For MgSnO2 (single layer), we search for the biaxial strain in its plane that brings the electron affinity to 2.751 eV within 0.010 eV. Each run is an r2SCAN calculation in GPAW. The choice is limited to -2, -1, 0, +1 and +2 %. Runs at other settings are not possible.

At 0 %, the first calculation gives 2.853 eV.
The value is above the target. With only one point we cannot tell the direction, so we try +2 % next and get 2.745 eV.
This meets the target of 2.751 eV within the tolerance, so no further runs are needed.
An interpolation between the runs suggests that exactly 2.751 eV lies at about +1.89 %.